# A target volume per atom among crystals that contain zirconium

Here the target is a volume per atom of 11.6 Å³, within 0.4 Å³. There are 11 crystals that contain zirconium to choose from. We work through them one at a time with LDA in GPAW.

For each candidate we already have the mean atomic mass:

| candidate | mean atomic mass (u) |
|---|---|
| ZrTa3Si4 (Pmm2) | 93 |
| ZrCo6Ge6 (P6/mmm) | 68 |
| ZrHfGe2O8 (I-4m2) | 45 |
| ZrGe2SnO6 (Fm-3m) | 45 |
| Zr2Fe3Ge (P6_3/mmc) | 70 |
| Zr3HfPb4S12 (Pm) | 83 |
| ZrSnPb2O6 (R3m) | 72 |
| ZrNi2Si2 (I4/mmm) | 53 |
| ZrWC2 (P-6m2) | 75 |
| BaZr2PbO6 (Cm) | 62 |
| ZrSe2 (P4_2/nmc) | 83 |

In crystals that contain zirconium, mean atomic mass and volume per atom mostly move together. Those with a higher mean atomic mass tend to have a larger volume per atom. We choose with this in mind.

We begin with ZrCo6Ge6. It gives 12.5 Å³. The result is above the target. We move to BaZr2PbO6, with a lower mean atomic mass of 62 u. Its result is 14.1 Å³. So BaZr2PbO6 moved us away from the target. The rule of thumb fails here, and the mean atomic mass is not the whole story. The search goes on. A lower mean atomic mass should bring the value down. So we try ZrHfGe2O8, at 45 u. The result is 11.4 Å³. The search ends here. This crystal is the one.